At which pressure does the lattice parameter a of TiSe2 (CdI2 type) reach 3.402 Å, within 0.004 Å? We answer this with LDA calculations in GPAW. Runs are possible only at 0, 1.5, 3 and 4.5 GPa.

The search begins at 1.5 GPa, which gives 3.415 Å. The value so far is too high. Since pressure usually shortens the lattice parameters, the next setting is 4.5 GPa. It gives 3.372 Å.

A straight line through the last two runs reaches the target at about 2.4 GPa. The nearest available setting is 3 GPa. It gives 3.393 Å. The target of 3.402 Å lies between the results for 1.5 GPa and 3 GPa, which are neighbouring settings. Neither result is within the tolerance. The closest is 3 GPa, with 3.393 Å. A straight line between the two results reaches the target at about 2.4 GPa.

The following table gives every run in sequence.

| pressure (GPa) | a (Å) |
|---|---|
| 1.5 | 3.415 |
| 4.5 | 3.372 |
| 3 | 3.393 |